## Screening crystals that contain silicon for a given minimum direct gap

Which of these 9 crystals that contain silicon has a minimum direct gap of 1.66 eV, within 0.20 eV? We calculate the minimum direct gap with r2SCAN in VASP, one candidate at a time. The following table gives the mean nearest-neighbour distance for each candidate, as obtained in earlier calculations.

```json
[
  {"candidate": "Si2GeO6", "structure": "C222", "mean nearest-neighbour distance (Å)": 1.62},
  {"candidate": "Si2GeSnO8", "structure": "C2", "mean nearest-neighbour distance (Å)": 1.66},
  {"candidate": "VCoSi", "structure": "half-Heusler", "mean nearest-neighbour distance (Å)": 2.33},
  {"candidate": "SiO2", "structure": "Pa-3", "mean nearest-neighbour distance (Å)": 1.82},
  {"candidate": "SiGe2", "structure": "C2/m", "mean nearest-neighbour distance (Å)": 2.39},
  {"candidate": "Si6Ge3Sn3N16", "structure": "P1", "mean nearest-neighbour distance (Å)": 1.77},
  {"candidate": "ZrSiO4", "structure": "Pmmm", "mean nearest-neighbour distance (Å)": 1.90},
  {"candidate": "BaSi6N8", "structure": "Imm2", "mean nearest-neighbour distance (Å)": 1.78},
  {"candidate": "Si6Ge5Sn", "structure": "P3m1", "mean nearest-neighbour distance (Å)": 2.41}
]
```

Earlier results for crystals that contain silicon show that those with a larger mean nearest-neighbour distance mostly have a smaller minimum direct gap. We use this to guide the choice.

For Si2GeO6, our first candidate, the calculation gives 5.42 eV. The result is above the target, so the next candidate should have a larger mean nearest-neighbour distance. We take VCoSi, whose mean nearest-neighbour distance is 2.33 Å, and get 1.35 eV. The result is below the target, so the next candidate should have a smaller mean nearest-neighbour distance. We take ZrSiO4, whose mean nearest-neighbour distance is 1.90 Å, and get 1.95 eV. After three runs, the search ends without a match. The results so far, together with the rule that guided the search, place the wanted crystal at a mean nearest-neighbour distance between 1.90 Å and 2.33 Å, but none of the untried candidates falls in that range. The closest result was that of ZrSiO4, at 1.95 eV.